Which pressure gives Fe2AsBr (P-6m2) a maximum atomic spin moment of 1.131 μB, within 0.040 μB? Runs with rev-vdW-DF2 in VASP 6.6.1 are carried out until this is settled. All structures were first relaxed with PBEsol, and the calculations were then performed on them. Calculations can be carried out only at the following settings: 0, 5, 10 and 15 GPa.

Starting at 0 GPa, the value comes out as 1.850 μB. An initial value above the target, obtained at the limit of the range, left settings on only one side to try. Next was 5 GPa: 1.742 μB. The last step went in the right direction but not far enough, so the next run is made further on, at 10 GPa. It gives 1.701 μB.

The result approached the target but did not reach it. The next run, at 15 GPa, gives 1.114 μB. This agrees with the target of 1.131 μB within the tolerance, which concludes the search after four runs. If one interpolates between the runs, the value 1.131 μB itself corresponds to a setting of about 14.86 GPa.